Among 10 crystals of three elements, we look for a bulk modulus of 113.8 GPa within 9.0 GPa. Candidates are run one after another, with LDA in Quantum ESPRESSO. For each candidate, the volume per atom is known from earlier calculations:

```
candidate         structure  volume per atom (Å³)
SnPb3Te4              Pm-3m                  31.8
PtIrSi         half-Heusler                  14.5
ScAlCu2             Heusler                  13.8
TiSnO3     cubic perovskite                  11.5
LiIn2Rh             Heusler                  15.9
Sc3GaPb               Pm-3m                  24.0
ZrHfN2                P-6m2                  11.4
TiAlN2               P4/mmm                   8.7
ScInN2                P-4m2                  14.4
ZrCdO3                  R-3                  12.7
```

Earlier results show a trend for crystals of three elements. A larger volume per atom usually comes with a lower bulk modulus. We choose candidates with this in mind. We calculate ZrCdO3 first and get 163.6 GPa. Above target. LiIn2Rh has a larger volume per atom, 15.9 Å³, and gives 118.0 GPa. This is the crystal we wanted. We stop here.